**BaTaTe3 (P6_3/mmc): pressure required for a given volume per atom**

The question was at which pressure the volume per atom of BaTaTe3 (P6_3/mmc) would be 29.64 Å³, with a tolerance of 0.10 Å³. It was answered by runs with PET-OMAD-S in UPET. The runs were restricted to the following settings: 0, 1.5, 3 and 4.5 GPa.

The first run, at 0 GPa, gave 30.64 Å³. It was known that pressure lowers the volume per atom. As the value was too high, 1.5 GPa was chosen next, and it gave 29.69 Å³. The result lay within the tolerance around the target of 29.64 Å³, so no further run was made.